Matching a target band gap among crystals of space group Imma

Among 15 crystals of space group Imma, we look for a crystal whose band gap equals 6.608 eV within 0.200 eV. Each candidate is calculated in turn with HSE06@PBE in GPAW. A relaxation with PBEsol provides the crystal structures used here.

The following table gives the mean atomic mass of each candidate, available before the search.

| candidate | mean atomic mass (u) |
|---|---|
| SrSnO3 | 51 |
| BaZrPb2O7 | 69 |
| Si2Ge | 43 |
| HfSnS4 | 71 |
| MgAl2O4 | 20 |
| MgGa2O4 | 33 |
| AlGaO3 | 29 |
| SiO2 | 20 |
| InGaZnO4 | 45 |
| BaZrSn2O7 | 53 |
| ZnAlGaO4 | 32 |
| BaZrGe2O7 | 44 |
| SnO2 | 50 |
| BaSnO3 | 61 |
| BaZrSi2O7 | 36 |

In earlier results for crystals of space group Imma, the band gap is mostly smaller where the mean atomic mass is higher. This guides which candidate we examine next.

The first candidate, BaZrGe2O7, gives 3.891 eV. Being below the target, this points to a crystal with a lower mean atomic mass, and MgAl2O4, at 20 u, yields 6.583 eV. This crystal therefore matches the target of 6.608 eV, and the search stops after two runs.